This entry tracks a search for the thickness of a film with (100) faces that brings the band gap of Cs2TiIBrCl4 (I4mm) to 1.38 eV, within 0.02 eV, using PBE calculations in VASP 6.6.1. The crystal structures were relaxed beforehand with LDA, a different method from the one used for the values here. Bear in mind that we can only look at 3.7, 7.4, 11.1 and 14.8 Å, since those are the settings for which runs can be done here.

At 7.4 Å, the starting point, the result is 1.58 eV. Too high so far, and one point is not enough to choose a direction. The second run, at 11.1 Å, gives 1.38 eV. That is close enough to the target of 1.38 eV, and the search ends.